Finding a crystal with a wanted mean nearest-neighbour distance among crystals of space group P3m1

Which of 13 crystals of space group P3m1 has a mean nearest-neighbour distance of 2.852 Å, within 0.030 Å? To find out, I calculated the mean nearest-neighbour distance of the candidates one at a time with rVV10 in the unnamed plane-wave code. Each candidate's mean atomic mass, known in advance, is given below:

```
candidate    mean atomic mass (u)
Ti4Te3Se3S2                    73
Al2NCl                         26
SnAsBr                         91
PbCl2                          93
Si2Te5SeC                      87
Ga3B5P2N6                      26
Zr4Te3Se3S2                    87
ScGa3GeTe7                    102
Cd2FeBr5Cl                     80
SnPBr                          77
VGe2SbTe5                     106
In8TeSe6S                      97
HfCuGe2O5                      52
```

Among crystals of space group P3m1, a higher mean atomic mass has mostly gone together with a larger mean nearest-neighbour distance in earlier results, and this guided the search.

1. The first calculation, for Si2Te5SeC, gave 2.756 Å.
2. That is too low, so I took a crystal with a higher mean atomic mass next: PbCl2, with a mean atomic mass of 93 u. It gave 2.944 Å.
3. A straight line through the last two results puts the target at a mean atomic mass of about 90 u. Of the candidates left, SnAsBr comes nearest, at 91 u, and it gave 2.845 Å.

The search can stop here, as this crystal matches the target value, 2.852 Å.